At what biaxial strain in the (11-20) plane does the in-plane stress of Zr3HfMo2N6 (P-3m1) reach -2.789 GPa, within 0.500 GPa? We answer this with PET-MAD-S 1.6 calculations in UPET. Calculations can only be run at the following settings: -1, -0.5, +0.5 and +1 %.

Starting at -1 %, we obtain -5.337 GPa. Because more stretching needs more tensile stress, a result that is too low calls for a move towards +0.5 %. That run gives 2.446 GPa. From the last two runs, a linear estimate gives roughly -0.51 %. The run at -0.5 %, the closest available, yields -2.694 GPa. Close enough to -2.789 GPa, so the search is complete.

Every run mentioned above appears in the table that follows, listed in order of calculation.

| strain (%) | in-plane stress (GPa) |
|---|---|
| -1 | -5.337 |
| 0.5 | 2.446 |
| -0.5 | -2.694 |